# The biaxial strain in the (100) plane at which Al2In2Sb3As (Pmm2) reaches a target in-plane stress

We searched for the biaxial strain in the (100) plane at which the in-plane stress of Al2In2Sb3As (Pmm2) equals −1.5 GPa to within 0.2 GPa. All runs used PET-OMAD-S as implemented in UPET. The accessible settings are restricted to -1.6, -0.8, +0.8 and +1.6 %.

At +1.6 %, the first calculation gave 1.4 GPa. So far the result is too high. It is known that more stretching needs more tensile stress. The search therefore moves to +0.8 %. There the value is 0.7 GPa. Drawing a straight line through the last two results gives about −1.71 % for the target. The closest setting available, −1.6 %, gave −1.6 GPa. This run, at −1.6 %, gave −1.6 GPa and met the target. In total, the search took three runs.

All runs are collected in the following table in chronological order.

```
strain (%)  in-plane stress (GPa)
1.6                           1.4
0.8                           0.7
−1.6                         −1.6
```